**Screening crystals that contain sulfur by maximum zone-centre phonon frequency without LO shift**

The aim is to find, among 9 crystals that contain sulfur, one with a maximum zone-centre phonon frequency without LO shift of 333 cm⁻¹ to within 10 cm⁻¹. Each candidate was calculated in turn with optB88-vdW in CP2K 2026.2.

Earlier calculations give the mean nearest-neighbour distance of each candidate:

| candidate | structure | mean nearest-neighbour distance (Å) |
|---|---|---|
| GeSb2S4 | I-4m2 | 2.75 |
| AlCu2BS4 | I-4 | 2.09 |
| PtS2 | CdI2 type | 2.42 |
| Au3AsSeS2 | Cm | 2.39 |
| Pt4Se5S3 | P3m1 | 2.50 |
| SnS2 | P6_3mc | 2.63 |
| LiAlS2 | R-3m | 2.48 |
| ZrS | WC type | 2.65 |
| Cd4Te3S | Pm-3m | 3.01 |

Earlier results for crystals that contain sulfur suggest that the maximum zone-centre phonon frequency without LO shift is mostly lower where the mean nearest-neighbour distance is larger, and the search uses this as a guide.

1. We began with AlCu2BS4, which gives 581 cm⁻¹.
2. The result is above the target, so we moved to SnS2, whose mean nearest-neighbour distance is larger at 2.63 Å. It gives 334 cm⁻¹.

That identifies the crystal sought, and no further candidates are needed.